Aim of this experiment: find, among 15 crystals that contain gold, one with a mean nearest-neighbour distance of 2.05 Å (tolerance 0.04 Å). Method: PBEsol in VASP, one candidate after the other.

The table below lists the mean atomic mass of each candidate, which is already known.

| candidate | structure | mean atomic mass (u) |
|---|---|---|
| FeAu | R-3m | 126 |
| Cd2AgAu | Pmm2 | 132 |
| LiAuSb | P-43m | 109 |
| ScAuSn | P6_3/mmc | 120 |
| YAuGe | P6_3mc | 120 |
| AuCSN | P6_3mc | 64 |
| AuPTeI | Pmc2_1 | 121 |
| AgAuO | Cmme | 107 |
| NiAgAu2Sn4 | P2/m | 129 |
| LuInAu2 | Heusler | 171 |
| AuPtGe5Sn3 | P1 | 111 |
| In2AuSb3 | Imm2 | 132 |
| LiAuIr2O6 | R3 | 68 |
| InAuTeS | I2_12_12_1 | 118 |
| AgAu3Bi4O8 | Imm2 | 104 |

Earlier results for crystals that contain gold show that those with a higher mean atomic mass mostly have a larger mean nearest-neighbour distance. This guides the choice of the next candidate. Run 1: AuPTeI, which gives 2.64 Å. Too high. The next candidate should have a lower mean atomic mass, so we take LiAuIr2O6, whose mean atomic mass is 68 u. Result: 1.98 Å. The result is below the target. We therefore choose a candidate with a higher mean atomic mass, namely AgAu3Bi4O8 (104 u), and obtain 2.07 Å. This value matches the target of 2.05 Å, so the crystal is the one sought, and we stop here.